We look for the pressure that gives Ti6GaPb (P-6m2) a lattice parameter a of 5.82 Å, to within 0.01 Å, using PBE in the unnamed code. The setup allows runs at 0, 2, 4 and 8 GPa and at no other settings.

We start at 0 GPa and get 5.86 Å.

So far the value is too high, and pressure usually shortens the lattice parameters. This points to 2 GPa as the next setting. It gives 5.82 Å.

That is within the tolerance. The search takes two runs in total.